Calculations with PBEsol in VASP were used to find the pressure at which In2Au (antifluorite) attains a Fermi velocity of 11.39 ×10⁵ m/s, within 0.02 ×10⁵ m/s. The settings available for the runs are limited to 0, 1, 2, 3 and 4 GPa.

Initially, a value of 11.48 ×10⁵ m/s was obtained at 2 GPa. As the value was too high and the direction of change was not yet known, a second run was made at 1 GPa. It gave 11.38 ×10⁵ m/s. With this, the target was reached to within the tolerance after two runs in total.